At what strain along [001] under uniaxial stress does the volume per atom of CaIn2Si2 (P4mm) reach 27.47 Å³ within 0.01 Å³? Runs with PBE+D3(BJ) in CP2K settle this. Calculations are available only at 0, +0.5, +1 and +1.5 %, so the answer must be chosen from these settings.

At 0 %, the starting point, the result is 27.36 Å³.

Because stretching a crystal usually gives it more volume, a value that is too low calls for a move to +0.5 %. That setting gives 27.47 Å³. The result is within the tolerance, which ends the search after two runs.